Which of 10 crystals that contain indium has a Fermi velocity of 5.897 ×10⁵ m/s, within 0.200 ×10⁵ m/s? The Fermi velocity is calculated for one candidate at a time, with PBE in SIESTA 5.4.2. The mean nearest-neighbour distance of every candidate is known from earlier calculations. Here they are.

| candidate | mean nearest-neighbour distance (Å) |
|---|---|
| InNi2Sb (Heusler) | 2.7759 |
| InBSb2 (R3m) | 2.4709 |
| YInAu2 (Heusler) | 3.0301 |
| InNi (R-3m) | 2.6901 |
| InAuS2 (C2/m) | 2.6357 |
| InSe (rock salt) | 2.9878 |
| InTe (CsCl type) | 3.3989 |
| InAg (WC type) | 3.0164 |
| In2AsN (R3m) | 2.3410 |
| AlInP2 (R-3m) | 2.6200 |

For crystals that contain indium, those with a larger mean nearest-neighbour distance mostly have a higher Fermi velocity. This guides the choice.

We begin with In2AsN and get 3.391 ×10⁵ m/s. The result is below the target. We pick a crystal with a larger mean nearest-neighbour distance. This is InNi, at 2.6901 Å. It gives 5.804 ×10⁵ m/s. This is the crystal we were looking for.